Which of 9 crystals of space group I4/mmm that contain thallium has a density of states near the Fermi level of 0.969 states/eV per atom, within 0.030 states/eV per atom? The density of states near the Fermi level is calculated with PBE in GPAW 26.7.0, one candidate at a time.

The following values of mean nearest-neighbour distance come from earlier calculations on the candidates.

| candidate | mean nearest-neighbour distance (Å) |
|---|---|
| LiTlRu2 | 2.69 |
| LiZn2Tl | 2.95 |
| TlNi2Se2 | 2.58 |
| TlPd3 | 2.84 |
| Cr2Tl | 2.57 |
| AlTl2 | 3.19 |
| TlCu2Te2 | 2.83 |
| LiTlAg2 | 3.00 |
| LiTlPd2 | 2.82 |

The candidates are crystals of space group I4/mmm that contain thallium. Earlier results for crystals of space group I4/mmm that contain thallium indicate that a larger mean nearest-neighbour distance mostly comes with a lower density of states near the Fermi level, and this guides which candidate is tried.

LiTlAg2 comes first and gives 0.317 states/eV per atom. This is too low, so a crystal with a smaller mean nearest-neighbour distance is next: TlNi2Se2, with 2.58 Å. It gives 0.997 states/eV per atom. The search stops here, since this crystal meets the target. Total: two runs.